The volume per atom required for a chosen pressure in BP (zinc blende)

In this exercise, the volume per atom is varied until the pressure of BP (zinc blende) equals 8.1 GPa within 0.7 GPa. The values are calculated with PBEsol+D3(BJ) using VASP. Calculations are available only at the following settings: 10.852, 11.26, 11.3, 11.682 and 11.756 Å³.

The first run, at 11.682 Å³, gives −5.3 GPa. We know from physics that a smaller volume means a higher pressure. With the present value too low, the appropriate next setting is 11.3 Å³, and the calculation there gives 0.2 GPa. A linear estimate from the last two results places the target near 10.751 Å³. We therefore run at 10.852 Å³, the nearest setting available, and obtain 7.8 GPa. The result therefore meets the target within the tolerance. In total, three runs were needed.